The minimum direct gap of Si3Ge2Sn (P3m1) is to reach 1.494 eV, within 0.009 eV, by a suitable choice of biaxial strain in the (0001) plane. Calculations with B3LYP in PySCF find it. All crystal structures had first been relaxed with r2SCAN. The available settings are limited to -0.5, 0, +0.5 and +1 %.

The first run, at +0.5 %, gives 1.377 eV. Too low. A single run does not tell the direction, so we try -0.5 % as well and get 1.499 eV. The result meets the target 1.494 eV within the tolerance, so no further run is needed. To hit 1.494 eV exactly, interpolation between the runs suggests about -0.459 %.